Biaxial strain in the (10-10) plane required for a target strain normal to the plane of TiIn3O6 (R3)

Target: a strain normal to the plane of 2.701 % for TiIn3O6 (R3), within 0.200 %, set by biaxial strain in the (10-10) plane. Runs use MACE-MPA-0 in MACE 0.3.16. The accessible settings are limited to -2.4, -1.2, +1.2 and +2.4 %.

First run: +1.2 %, with −1.137 %.

With the value too low and given that a crystal that is stretched in a plane usually gets thinner across it, the next run uses −2.4 %. It gives 2.563 %. This meets the target within the tolerance, and no further runs are needed.